## Searching crystals of space group Imm2 for a chosen minimum direct gap

Here the question is which of 16 crystals of space group Imm2 reaches a minimum direct gap of 1.822 eV, within 0.100 eV. The candidates are calculated with mBJ in VASP, one at a time. These calculations start from structures that had been relaxed with r2SCAN, not with the method used for the values themselves.

The mean atomic mass is already known for every candidate and is listed in the table below.

```
candidate   mean atomic mass (u)
Zn7SeS6                       52
GaIn2Sb3                     111
B3PN2                         15
SiGe2SnO8                     35
AlIn2Sb3                     104
Si3Ge3N8                      30
Ga3Sb2As                      88
Zn3CdHgSe5                    90
Al2GaB2As5                    52
Lu4Cu4Se7S                    96
MgZn2O3                       34
Al3Sb2As                      67
LaSc3O6                       37
Al2InSb3                      89
AlIn2As3                      80
Si2SnPbO8                     43
```

For crystals of space group Imm2, a higher mean atomic mass has mostly gone together with a smaller minimum direct gap in earlier results. We use this to decide which candidate to try.

1. Our first choice is Zn7SeS6, and its minimum direct gap turns out to be 3.340 eV.
2. This is above the target. A higher mean atomic mass should help. Al2InSb3 has a mean atomic mass of 89 u, and its result is 1.405 eV.
3. A straight line through the last two results puts the target at a mean atomic mass of about 81 u. Of the remaining candidates, AlIn2As3 comes nearest, with 80 u, and gives 1.183 eV.
4. The result for AlIn2As3 moved away from the target, against the rule of thumb. So the mean atomic mass is not all that counts. The search continues. As the value falls short of the target, a crystal with a lower mean atomic mass is chosen next. This is Al3Sb2As, at 67 u, and the result is 1.753 eV.

This crystal therefore meets the target, and the search stops after four runs.